Adjusting the pressure to reach a target density in SiS2 (I-42d)

We look for the pressure at which SiS2 (I-42d) has a density of 2.47 g/cm³. A result within 0.04 g/cm³ of this counts as a match. All runs use PBE in the unnamed plane-wave code. It helps to know from the start that runs are possible only at -2, -1, 0, 0.3, 0.7, 1.5, 3 and 10 GPa and at no setting in between.

We begin at 0 GPa. This first run gives 2.20 g/cm³.

At this point the result is too low. Here a basic fact helps us: pressure raises the density. Following it, we choose 3 GPa for the next run and obtain 2.44 g/cm³. Because this is within the tolerance, the search is finished after two runs.